This protocol describes a search through 14 crystals of space group Pnnm for a density of states near the Fermi level of 0.33 states/eV per atom, within 0.02 states/eV per atom. The candidates are calculated one by one with SIESTA 5.4.2 at the PBE level.

Each candidate is listed below with its mean atomic mass, which is known in advance.

\begin{tabular}{lr}
\hline
candidate & mean atomic mass (u) \\
\hline
CoCuGe2 & 67 \\
ZrMoN2 & 54 \\
NiSb2 & 101 \\
CuAuSn2 & 124 \\
AgAs2 & 86 \\
PtGe2 & 113 \\
CoNiSn2 & 89 \\
RuMoN2 & 56 \\
RhS2 & 56 \\
CuPtGe2 & 101 \\
CuIrGe2 & 100 \\
TaMoN2 & 76 \\
LiO2 & 13 \\
NiCuGe2 & 67 \\
\hline
\end{tabular}

For crystals of space group Pnnm, earlier results indicate that the density of states near the Fermi level is mostly lower when the mean atomic mass is higher. The next candidate is chosen with this in mind.

For RuMoN2, the first candidate, the density of states near the Fermi level is 0.79 states/eV per atom. The result is above the target. We therefore choose a candidate with a higher mean atomic mass, namely CuAuSn2 (124 u), and obtain 0.33 states/eV per atom. Hence this crystal is the one we set out to find, and the search ends.